This search looks for the pressure at which CsK2Sb (Heusler) reaches a volume per atom of 31.804 Å³, within 0.400 Å³. I ran the calculations with PBEsol in VASP. Calculations can be carried out at 0, 1.5, 3, 4.5 and 6 GPa and at no other setting.

I started at 0 GPa and obtained 39.116 Å³. At this point the result is too high. I know that pressure lowers the volume per atom, so the next setting to try is 1.5 GPa. It gave 35.843 Å³. A straight line through the last two runs reaches the target at about 3.4 GPa. The nearest available setting is 3 GPa, which gave 33.634 Å³. The linear estimate from the two latest runs is 4.2 GPa. Taking the nearest setting, 4.5 GPa, I obtained 31.975 Å³. The result lies within the tolerance of the target, so no further runs are needed.